**Data for crystals of space group I4_1md: locating a given formation energy**

Among 9 crystals of space group I4_1md, one with a formation energy of -3.24 eV/atom is wanted, to within 0.10 eV/atom. The formation energy is obtained for each candidate in turn with LDA, using GPAW 26.7.0.

For each candidate, the mean nearest-neighbour distance is already known from previous calculations and is tabulated below.

| candidate | mean nearest-neighbour distance (Å) |
|---|---|
| WAs | 2.528 |
| TiGeO4 | 1.889 |
| SiGeO4 | 1.784 |
| NbAs | 2.586 |
| SnSiO4 | 1.804 |
| TaAs | 2.578 |
| HfSiO4 | 1.800 |
| ZrSiO4 | 1.797 |
| NbP | 2.503 |

The choice is guided by earlier results for crystals of space group I4_1md: within that group, those with a larger mean nearest-neighbour distance mostly show a higher formation energy. The first candidate is WAs, with a formation energy of 0.08 eV/atom. Too high, so the search moves to a smaller mean nearest-neighbour distance. ZrSiO4, at 1.797 Å, yields -3.27 eV/atom. The search therefore ends here, after two runs, with this crystal as the answer.